At what biaxial strain in the (100) plane does the volume per atom of CO2 (Pbcn) reach 15.002 Å³, within 0.020 Å³? This is determined by calculations with HSE06+D3 in VASP. Calculations are possible at -2.25, -1.5, -0.75 and 0 % and at no other settings.

A first run is made at 0 %. It gives 15.461 Å³. It is known that stretching a crystal usually gives it more volume. With the current value too high, this points to -1.5 % as the next setting, which gives 15.154 Å³. Drawing a straight line through the last two results places the target at about -2.24 %. The run is made at -2.25 %, the nearest setting, and gives 14.992 Å³. The target is 15.002 Å³, and this result falls within the tolerance. The search ends after three runs.